Runs with PBEsol in GPAW 26.7.0 determine at which strain along [0001] under uniaxial stress the volume per atom of CdHgTeSe (P3m1) comes to 31.18 Å³, within 0.01 Å³. No settings other than -1.5, -1, -0.5 and 0 % are available for runs.

The first run, at 0 %, gives 31.30 Å³.

The value so far is too high. Since stretching a crystal usually gives it more volume, the next run uses -0.5 %, which gives 31.23 Å³.

The last two runs, joined by a straight line, put the target at about -0.86 %. The run at -1 %, nearest available, gives 31.17 Å³.

That is close enough to the target, so the search stops here.